This entry looks for a band gap of 2.3 eV, to within 0.2 eV, among 14 crystals of space group P2_1/c, calculating one candidate at a time with r2SCAN in GPAW 26.7.0.

Known mean atomic mass for all candidates:

```
candidate,mean atomic mass (u)
CaCdC2O6,27.3
Ag2Se,98.2
YNbO4,41.0
TaFeO4,50.1
ZrGeO4,38.0
Ba2Bi2O5,85.8
ScOF,26.7
Na3BN2,18.0
TaAsO,90.6
NaHSeO4,23.9
TiRuO4,35.5
RuP4,45.0
Sr2TaBiO6,66.1
LuYAl2O6,41.4
```

Earlier results for crystals of space group P2_1/c show that those with a higher mean atomic mass mostly have a smaller band gap. This guides the choice among the candidates. The search starts with Ag2Se, whose band gap comes out at 0.0 eV. Too low. Next is Sr2TaBiO6, which has a lower mean atomic mass (66.1 u), giving 0.0 eV. With the value too low, TiRuO4 comes next for its lower mean atomic mass of 35.5 u, and it gives 0.0 eV. The result lies below the target, so the search moves to a lower mean atomic mass. Na3BN2, at 18.0 u, gives 2.2 eV. Close enough to 2.3 eV. This crystal is the one, found after four runs.